Finding the strain along [100] under uniaxial stress that gives HfSiO4 (I4_1/amd) its target minimum direct gap

For HfSiO4 (I4_1/amd), we are looking for the strain along [100] under uniaxial stress that gives a minimum direct gap of 5.65 eV within 0.01 eV. Each run is a PBE calculation in the unnamed plane-wave code. For now, the set of settings we can run is limited to 0, +1.2, +2.4 and +3.6 %.

We started at +1.2 % and got 5.57 eV. Since the value is too low and one run can't show the direction, we checked +2.4 % as well, which gives 5.49 eV. A straight line through the last two runs reaches the target at about 0.0 %. The nearest setting we can use is 0 %, which gives 5.65 eV. We are now within the tolerance of the target, so no further runs are needed. In total the search took three runs.